## Adjusting pressure to reach a target density in ZnAu (CsCl type)

To find the pressure at which ZnAu (CsCl type) has a density of 14.4 g/cm³ within 0.1 g/cm³, runs at several settings are calculated with PBE in SIESTA. Calculations are available only at 0, 5, 10 and 20 GPa.

The search begins at 5 GPa, which gives 14.1 g/cm³.

So far the value is too low. It is known that pressure raises the density, and this points to 20 GPa as the next setting. The calculation there gives 15.2 g/cm³.

The last two runs, joined by a straight line, point to about 9.1 GPa. The nearest setting on offer is 10 GPa. It gives 14.4 g/cm³.

That is close enough to the target of 14.4 g/cm³, and the search stops here.